## Finding the biaxial strain in the (0001) plane that gives ZrHfSeS3 (P3m1) a set band gap

GPAW calculations with PBE+D3(BJ) guide the search. The target is a band gap of 0.723 eV for ZrHfSeS3 (P3m1), within 0.020 eV. We vary the biaxial strain in the (0001) plane. We can run the calculation only at 0, +1.2, +2.4 and +3.6 %.

We start at 0 %. The result is 0.412 eV. With the first run placed at the extreme end of the range and its result too low, the search could only move in one direction. +1.2 % was therefore tried next, giving 0.588 eV. The last two runs give a linear estimate of about +2.1 %. We choose +2.4 %, the closest setting, and find 0.727 eV. That is close enough to 0.723 eV, and we stop here after three runs.

Read the table from top to bottom to follow the runs as they happened.

| strain (%) | band gap (eV) |
|---|---|
| 0 | 0.412 |
| 1.2 | 0.588 |
| 2.4 | 0.727 |